### Finding the biaxial strain in the (001) plane that gives CuAg2Sn (Pm) the wanted density

Here the target is a density of 9.14 g/cm³ for CuAg2Sn (Pm), within 0.01 g/cm³, and the quantity we vary is the biaxial strain in the (001) plane. Calculations are done with SevenNet-0 in SevenNet. Keep in mind that calculations are available only at -1.2, 0, +1.2 and +2.4 %, so the answer has to be one of these settings.

A first run at 0 % gives 9.27 g/cm³. So far the result is too high. Recall that stretching a crystal usually lowers its density. Following that, we try +2.4 % next and obtain 9.14 g/cm³. The result lies within the tolerance, and we are done.